Our aim is a band gap of 2.217 eV for Ga5InN6 (Cm), within 0.010 eV, by choosing the strain along [001] under uniaxial stress. We find the right setting through HSE06@PBE calculations done with GPAW. We take the crystal structures as relaxed earlier with r2SCAN. We are restricted here to a fixed set of settings, namely 0, +1, +2 and +3 %.

We start with 0 % and obtain 2.386 eV.

Too high at the first, end-of-range setting. That leaves settings on one side only. The next, +2 %, gives 2.222 eV.

This value is close enough to the target, so the search is finished.